### Searching crystals of three elements for a target cohesive energy

The aim is to find, among 11 crystals of three elements, one with a cohesive energy of 4.39 eV/atom (tolerance 0.08 eV/atom). Candidates are calculated one by one using PBEsol in VASP. Structures were taken as relaxed with r2SCAN prior to the calculations reported here.

Each candidate's mean atomic mass, known in advance, is as follows.

```json
[
  {"candidate": "B6SbP5", "structure": "P31m", "mean atomic mass (u)": 28.46},
  {"candidate": "MgCN2", "structure": "R-3m", "mean atomic mass (u)": 16.08},
  {"candidate": "ZnBeTe2", "structure": "R3m", "mean atomic mass (u)": 82.40},
  {"candidate": "SrCd2O3", "structure": "Immm", "mean atomic mass (u)": 60.07},
  {"candidate": "ZnGeO3", "structure": "R3c", "mean atomic mass (u)": 37.20},
  {"candidate": "SrPbO2", "structure": "P4/mmm", "mean atomic mass (u)": 81.70},
  {"candidate": "B3Sb2P", "structure": "Cmc2_1", "mean atomic mass (u)": 51.15},
  {"candidate": "Sr2SiO4", "structure": "I4/mmm", "mean atomic mass (u)": 38.19},
  {"candidate": "Al6AsN5", "structure": "P31m", "mean atomic mass (u)": 25.57},
  {"candidate": "MgAs2O6", "structure": "C2/m", "mean atomic mass (u)": 30.02},
  {"candidate": "GaAlN2", "structure": "P3m1", "mean atomic mass (u)": 31.18}
]
```

The choice was guided by earlier results for crystals of three elements: where the mean atomic mass is higher, the cohesive energy is mostly lower.

The search begins with B6SbP5, whose cohesive energy comes out at 5.47 eV/atom.

As the result exceeds the target, the next candidate has a higher mean atomic mass. SrCd2O3 (60.07 u) yields 3.97 eV/atom.

Draw a straight line through the last two results. It reaches the target near a mean atomic mass of 51.22 u. The closest remaining candidate is B3Sb2P (51.15 u), and it gives 4.89 eV/atom.

The search was closed at this point. Its rule, together with the values found so far, narrows the mean atomic mass of the crystal sought to between 51.15 u and 60.07 u. None of the candidates still untried lies within that range, and the closest result remains SrCd2O3's, at 3.97 eV/atom.